# Thickness of a film with (10-10) faces needed for a given net spin moment per atom in CrTe (NiAs type)

The net spin moment per atom of CrTe (NiAs type) is to be brought to 1.95 μB, within 0.01 μB, by varying the thickness of a film with (10-10) faces. Each run is a PBE calculation in VASP. The geometries come from a prior relaxation with PBEsol. Runs are possible only at the following settings: 3.5, 7, 10.5 and 14 Å.

First run: 10.5 Å, giving 1.86 μB. The value is below the target, but one run cannot show the direction. At 14 Å the result is 1.85 μB. Since the last step led away from the target, the search turns to 7 Å, which gives 1.95 μB. The run at 7 Å gives 1.95 μB and meets the target. In all, three runs were needed.